Finding the pressure at which InNiAu2Sn (P3m1) reaches a wanted density

At which pressure does the density of InNiAu2Sn (P3m1) reach 11.0 g/cm³, within 0.1 g/cm³? We answer this with PBE calculations in VASP 6.6.1. Runs can be performed at 0, 1.5, 3 and 4.5 GPa, but not at any intermediate setting.

Starting at 1.5 GPa, we obtain 11.3 g/cm³.
So far the value is too high. We know that pressure raises the density, so the search continues with 0 GPa and obtains 11.0 g/cm³.
The result falls within the tolerance, and no further runs are needed.